The density of Cu3Au (Cu3Au type) is to be brought to 12.8 g/cm³, with a tolerance of 0.1 g/cm³, by varying the pressure. All values are obtained from PET-OMat-S calculations in UPET 0.3.1. Calculations can be carried out at the following settings only: 0, 5, 10, 15 and 20 GPa.

First, the calculation is carried out at 0 GPa. The result is 12.0 g/cm³. The next setting is fixed by the observation that pressure raises the density. As the present value is too low, the run is made at 10 GPa. It gives 12.8 g/cm³. This is within the tolerance, and the search is ended.